For Y3Al2InN6 (P31m), we look for the share of N replaced by O at which the lattice parameter c equals 5.4957 Å within 0.0030 Å. Each run uses PET-OMat-S in UPET. The calculations cover only the settings 0, 5.56, 8.33 and 16.67 %.

We start the search at 8.33 %, which gives 5.4798 Å.
We are below the target but cannot yet tell which way to move, so we calculate at 0 % as well. This gives 5.5155 Å.
The last two runs, joined by a straight line, point to roughly 4.6 %. We choose 5.56 %, the nearest available setting, and find 5.4976 Å.
The value falls within the tolerance, which concludes the search.